**Selection among crystals that contain silicon by effective hole mass**

The question is which of 11 crystals that contain silicon has an effective hole mass of 1.472 mₑ, within 0.040 mₑ. The effective hole mass is calculated for one candidate at a time with PBE+D3(BJ) in GPAW. The following table lists the candidates together with their band gap, taken from earlier calculations.

```
candidate          band gap (eV)
Si4GeC5 (I-4)               1.47
Si2SeS3 (Cm)                2.23
Si4SnC5 (I-4)               1.64
SiC (zinc blende)           1.35
V2MoSiO10 (P-4)             1.67
SiS2 (Ibam)                 2.56
SiSnS4 (P3m1)               0.80
Al2CdSiO6 (P-3m1)           0.44
ZnSiO3 (C2/m)               2.60
Si2AsP (Cm)                 0.68
SiSn3S8 (P-3m1)             0.89
```

Within crystals that contain silicon, those with a larger band gap have in earlier results mostly shown a larger effective hole mass. The next candidate is chosen with this in mind.

The search begins with SiSnS4. Its effective hole mass is 0.713 mₑ. Since the value is too low, the search moves to a larger band gap and takes Si4GeC5 (1.47 eV), which yields 0.470 mₑ. Against the expected tendency, Si4GeC5 lies further from the target than the previous candidate. The band gap is thus not the only factor, and the search goes on. Being below the target, the result points to a crystal with a larger band gap. For ZnSiO3, with 2.60 eV, the calculation gives 1.476 mₑ. Since this crystal matches the target of 1.472 mₑ, the search concludes with it.